**The minimum direct gap of crystals that contain copper and the closest match to a target**

Among 11 crystals that contain copper, which one reaches a minimum direct gap of 1.28 eV within 0.06 eV? PBEsol+U calculations in SIESTA test one candidate at a time.

The mean atomic mass of the candidates, known in advance, is listed below.

```
candidate   structure  mean atomic mass (u)
ScAlCu2O4       P-3m1                    33
AlGaCu2O4       P-3m1                    36
GaIn2Cu3O6      P-3m1                    49
InCuO2       P6_3/mmc                    53
Cu2PbO2      I4_1/amd                    73
GaInCu2O4       P-3m1                    47
NaCuO          I4/mmm                    34
SrCu2O2      I4_1/amd                    49
ScInCu2O4        C2/m                    44
RbCuO          I4/mmm                    55
AlInCu2O4       P-3m1                    42
```

For crystals that contain copper, earlier results link a higher mean atomic mass to a smaller minimum direct gap in most cases. The choice of the next candidate follows this trend. The calculation for SrCu2O2 comes first and yields 2.01 eV. The value is too high. With a higher mean atomic mass of 55 u, RbCuO is next and gives 1.57 eV. This is too high, so the next candidate has a higher mean atomic mass: Cu2PbO2, at 73 u. It gives 1.12 eV. The search ends without a match. From the results so far and the rule that guided the search, the wanted crystal should have a mean atomic mass between 55 u and 73 u, yet no untried candidate falls in that range. The closest result was 1.12 eV, for Cu2PbO2.